At which pressure does the volume per atom of AlMo3 (Pm-3n) reach 14.702 Å³, within 0.030 Å³? Calculations with PBEsol in the unnamed plane-wave code answer this question. At present, runs can be set up at 0, 3, 6 and 12 GPa only.

With the first setting, 6 GPa, the value is 14.539 Å³. So far the value is too low. Since pressure lowers the volume per atom, the next setting lies on the side that corrects this, and 0 GPa gives 14.890 Å³. The last two runs, joined by a straight line, point to about 3.2 GPa. Taking the nearest setting, 3 GPa, gives 14.710 Å³. This lies within the tolerance, and the search ends here.